# Finding a wanted density among crystals of space group P4/mmm that contain bromine

We search 12 crystals of space group P4/mmm that contain bromine for one with a density of 3.27 g/cm³ to within 0.08 g/cm³, running PET-MAD-S 1.6 calculations in UPET one candidate at a time. Here are the candidates together with their known mean atomic mass.

```json
[
  {"candidate": "CsGeI2Br", "mean atomic mass (u)": 108},
  {"candidate": "CsScBrCl2", "mean atomic mass (u)": 66},
  {"candidate": "Cs2AgSbBr6", "mean atomic mass (u)": 97},
  {"candidate": "Tl2BrCl", "mean atomic mass (u)": 131},
  {"candidate": "Cs2LiAsBr6", "mean atomic mass (u)": 83},
  {"candidate": "NaLiBr2", "mean atomic mass (u)": 47},
  {"candidate": "CsPbBrCl2", "mean atomic mass (u)": 98},
  {"candidate": "K2IBr", "mean atomic mass (u)": 71},
  {"candidate": "CsPbI2Br", "mean atomic mass (u)": 135},
  {"candidate": "NaSnBr2F", "mean atomic mass (u)": 64},
  {"candidate": "TlPbI2Br", "mean atomic mass (u)": 149},
  {"candidate": "CsSnI2Br", "mean atomic mass (u)": 117}
]
```

Earlier results for crystals of space group P4/mmm that contain bromine show that those with a higher mean atomic mass mostly have a higher density. We use this to guide the choice. The first candidate is Cs2LiAsBr6, with a density of 4.24 g/cm³. That is too high, so the next candidate should have a lower mean atomic mass: NaLiBr2, with 47 u. It gives 3.32 g/cm³. With this result within the tolerance, we have found our crystal after two runs in total.